To find which of 9 crystals of space group P3m1 has a Fermi velocity of 3.8 ×10⁵ m/s, within 0.2 ×10⁵ m/s, we run r2SCAN calculations in the unnamed code on one candidate at a time.

This table lists the known mean atomic mass of each candidate.

```json
[
  {"candidate": "AlWAsC", "mean atomic mass (u)": 74},
  {"candidate": "HfWN", "mean atomic mass (u)": 125},
  {"candidate": "RhRu", "mean atomic mass (u)": 102},
  {"candidate": "NbRuMo", "mean atomic mass (u)": 97},
  {"candidate": "VWN2", "mean atomic mass (u)": 66},
  {"candidate": "InCuPd2", "mean atomic mass (u)": 98},
  {"candidate": "TaNbN2", "mean atomic mass (u)": 75},
  {"candidate": "NbVC", "mean atomic mass (u)": 52},
  {"candidate": "WMoN2", "mean atomic mass (u)": 77}
]
```

In earlier results for crystals of space group P3m1, the Fermi velocity mostly rises with the mean atomic mass, so a higher mean atomic mass points to a higher Fermi velocity. This guides our choice.

First comes VWN2: 2.6 ×10⁵ m/s. That is too low, so the next crystal should have a higher mean atomic mass: WMoN2, with 77 u. It gives 3.8 ×10⁵ m/s. This is the crystal we were looking for.